## Looking among crystals of space group Pm-3m for a set Young's modulus

The search covers 12 crystals of space group Pm-3m, looking for a Young's modulus of 174.57 GPa give or take 5.00 GPa. Each candidate is calculated in turn, with PET-OMAD-S in UPET 0.3.1.

Values of volume per atom for the candidates come from earlier calculations and are given below.

```
candidate  volume per atom (Å³)
Sc4AsP3                  18.515
Ti3PbB                   16.052
K8TeSe3                  38.487
Ba4S3O                   29.709
S                        16.237
Cs3KI4                   53.122
Na4BrCl3                 23.147
YSc3Sb4                  25.631
K8Te3Se                  42.197
SrSn3Te4                 32.497
CsNa3I4                  41.233
Sc4Se3N                  17.621
```

Earlier results suggest a rule for crystals of space group Pm-3m. Those with a larger volume per atom mostly show a lower Young's modulus, and the next candidate is picked accordingly.

S is calculated first and gives 54.63 GPa. Too low. The next candidate should have a smaller volume per atom, so Ti3PbB (16.052 Å³) is tried. It gives 174.35 GPa. This is the crystal that was looked for, so the search ends here.